We seek, among 13 crystals of four elements, a crystal whose minimum direct gap is 3.75 eV to within 0.10 eV. Each candidate is calculated in turn using PBE in VASP 6.6.1. The mean nearest-neighbour distance of each candidate is known from earlier calculations and is listed below.

```
candidate           mean nearest-neighbour distance (Å)
KLaHf2O6 (Fm-3m)                                 2.2349
Mg4SiGeO8 (P3m1)                                 1.8224
La2TiPbO6 (I4/m)                                 2.1031
Pb4TeSeS2 (P2/m)                                 3.0505
LiCuIBr (R3m)                                    2.5535
LuNbN2F2 (P-4m2)                                 2.0655
Tl2SnPbI6 (P4/m)                                 3.2839
BaCaHf2O6 (Imm2)                                 2.1787
CsGaTeSe (Fmmm)                                  2.8023
MgZn5Cd2Te8 (P3m1)                               2.7146
Y2ScAsN4 (Pmm2)                                  2.2117
Zr2SiSnO8 (I-4m2)                                1.8568
KAs4IO6 (P6/mmm)                                 2.1117
```

Earlier results for crystals of four elements show that those with a larger mean nearest-neighbour distance mostly have a smaller minimum direct gap. This guides the choice of the next candidate.

1. Start with MgZn5Cd2Te8. The result is 0.84 eV.
2. The result is below target, so a smaller mean nearest-neighbour distance is called for. Mg4SiGeO8 has 1.8224 Å and comes out at 3.81 eV.

The condition is satisfied, and the search is complete after two runs.